Looking through crystals of space group P4/mmm for the right maximum zone-centre phonon frequency without LO shift

The aim here is to find, among 12 crystals of space group P4/mmm, one with a maximum zone-centre phonon frequency without LO shift of 664 cm⁻¹ to within 30 cm⁻¹. Each candidate gets its own PBE calculation in VASP, one after the other. Earlier calculations already give the volume per atom of each candidate, listed below.

| candidate | volume per atom (Å³) |
|---|---|
| ZnFeCo2 | 11.67 |
| Fe3Co2Pt | 12.32 |
| Al5Co | 14.84 |
| YTaPb2O6 | 15.01 |
| Ba2TiTaO6 | 13.68 |
| In3Ag | 24.27 |
| CaMgF4 | 12.16 |
| Rb2Sn2O5 | 16.96 |
| Na2TaBiO6 | 13.61 |
| Pb2TeSe | 32.90 |
| SrHfAl2O6 | 10.22 |
| Cs2IBr | 46.61 |

In earlier results for crystals of space group P4/mmm, those with a larger volume per atom have tended to show a lower maximum zone-centre phonon frequency without LO shift, and we use that to choose the next candidate.

The first candidate is Pb2TeSe, and it gives 77 cm⁻¹. That is too low, so we moved to a crystal with a smaller volume per atom: SrHfAl2O6, at 10.22 Å³. It gives 834 cm⁻¹. A linear estimate from the last two results points to a volume per atom near 15.31 Å³. The nearest remaining candidate is YTaPb2O6 (15.01 Å³), which gives 773 cm⁻¹. Going by a linear estimate from the last two results, the target lies at a volume per atom of about 23.57 Å³. The best match left is In3Ag at 24.27 Å³, giving 110 cm⁻¹. A straight line through the last two results puts the target at a volume per atom of about 16.53 Å³. Of the candidates left, Rb2Sn2O5 comes closest, with 16.96 Å³, and it gives 652 cm⁻¹. The target of 664 cm⁻¹ is met by Rb2Sn2O5, at 652 cm⁻¹, and we stop there after five runs.